Of 9 crystals of space group P-31m, one is sought whose longitudinal speed of sound comes to 5.387 km/s, within 0.070 km/s. Each candidate is calculated in turn with r2SCAN in the unnamed plane-wave code. From earlier calculations, the candidates have the following values of mean nearest-neighbour distance:

| candidate | mean nearest-neighbour distance (Å) |
|---|---|
| Ni2Ir7 | 2.6323 |
| BaNb2O6 | 2.0701 |
| Ni2Rh7 | 2.6219 |
| Mn2ZnO6 | 1.8778 |
| Co7Ni2 | 2.4615 |
| Cr2N | 1.9070 |
| Mo2N | 2.0684 |
| W2N | 2.0676 |
| MgNi5Te6 | 2.6757 |

Among crystals of space group P-31m, a larger mean nearest-neighbour distance has mostly gone with a lower longitudinal speed of sound in earlier results, and the search uses this as a guide.

1. The calculation for Mn2ZnO6 comes first and yields 6.874 km/s.
2. The result is too high. A crystal with a larger mean nearest-neighbour distance follows, BaNb2O6 at 2.0701 Å, and gives 5.336 km/s.

This crystal meets the target of 5.387 km/s within the tolerance and is the one that was looked for.